Which of 13 crystals of space group R3m has a band gap of 2.449 eV, within 0.100 eV? The band gap is calculated for one candidate at a time with r2SCAN in Quantum ESPRESSO. The crystal structures were relaxed with PBEsol before these calculations.

The mean atomic mass, already known, is listed for each candidate below.

| candidate | mean atomic mass (u) |
|---|---|
| CdZnS2 | 60.48 |
| CaTiO3 | 27.19 |
| Al2O3 | 20.39 |
| SrTiO3 | 36.70 |
| LiNbO3 | 29.57 |
| Rb2SI3Br3 | 91.49 |
| KBrO3 | 33.40 |
| LaYCF | 64.71 |
| K2TaNbO6 | 44.80 |
| SiC | 20.05 |
| CsRbSI3Br3 | 96.76 |
| MgZnO2 | 30.42 |
| CsLiTa2O6 | 59.77 |

Among crystals of space group R3m, a higher mean atomic mass has mostly gone with a smaller band gap in earlier results, and the search uses this as a guide. The search begins with CaTiO3, which gives 2.888 eV. Too high. Moving to a higher mean atomic mass, the next choice is KBrO3 (33.40 u), which yields 3.921 eV. For KBrO3, the value moved the wrong way despite the mean atomic mass, which shows that the mean atomic mass does not decide everything. The search continues from here. The next candidate, LaYCF, has a higher mean atomic mass (64.71 u), as the last result was too high. It gives 0.000 eV. According to a straight line through the last two results, the target corresponds to a mean atomic mass near 45.15 u. K2TaNbO6, whose mean atomic mass of 44.80 u is closest among those left, yields 2.330 eV. From a linear estimate through the last two results, the target lies near a mean atomic mass of 43.78 u. The closest remaining candidate is SrTiO3, at 36.70 u, which gives 2.503 eV. This is the crystal that was looked for, and the search ends here.